Among 14 crystals of three elements, a crystal with a mean nearest-neighbour distance of 2.10 Å, within 0.04 Å, is sought. Candidates are calculated one after the other with rev-vdW-DF2 in VASP.

Each candidate is listed below with its mean atomic mass, which was known beforehand.

<table>
<tr><th>candidate</th><th>structure</th><th>mean atomic mass (u)</th></tr>
<tr><td>CrCdO2</td><td>P4/mmm</td><td>49.1</td></tr>
<tr><td>Ge2Sb2Te5</td><td>P-3m1</td><td>114.1</td></tr>
<tr><td>Sc3B5N8</td><td>Pmm2</td><td>18.8</td></tr>
<tr><td>GePb3C6</td><td>R3m</td><td>76.6</td></tr>
<tr><td>CoIrCl6</td><td>C2</td><td>58.0</td></tr>
<tr><td>B3SbN2</td><td>R32</td><td>30.4</td></tr>
<tr><td>Cd2Sb2O5</td><td>P-3m1</td><td>60.9</td></tr>
<tr><td>MoTeSe</td><td>C2/m</td><td>100.8</td></tr>
<tr><td>Fe2PCl</td><td>P4mm</td><td>44.5</td></tr>
<tr><td>CoAgTe4</td><td>P2/m</td><td>112.9</td></tr>
<tr><td>Mo2SeS3</td><td>Pm</td><td>61.2</td></tr>
<tr><td>ZrTeS2</td><td>Pm</td><td>70.7</td></tr>
<tr><td>InBN2</td><td>Pmmn</td><td>38.4</td></tr>
<tr><td>MoSnSe4</td><td>P2/m</td><td>88.4</td></tr>
</table>

For crystals of three elements, it is known from earlier results that a higher mean atomic mass mostly goes with a larger mean nearest-neighbour distance. Candidates are chosen with this in mind.

A first calculation was made for MoTeSe, giving 2.60 Å.

That is too high, so the next candidate should have a lower mean atomic mass: ZrTeS2, with a mean atomic mass of 70.7 u. It gives 2.54 Å.

Since the result was too high, InBN2 was chosen next for its lower mean atomic mass of 38.4 u. A value of 1.62 Å was obtained.

According to a straight line through the last two results, a mean atomic mass of about 55.3 u is needed. The nearest remaining candidate, CoIrCl6 (58.0 u), gave 2.27 Å.

A linear estimate from the last two results places the target near a mean atomic mass of 52.9 u. The closest remaining candidate is CrCdO2, at 49.1 u, for which 2.09 Å was obtained.

This crystal is therefore taken to be the one sought, and the search is concluded after five runs.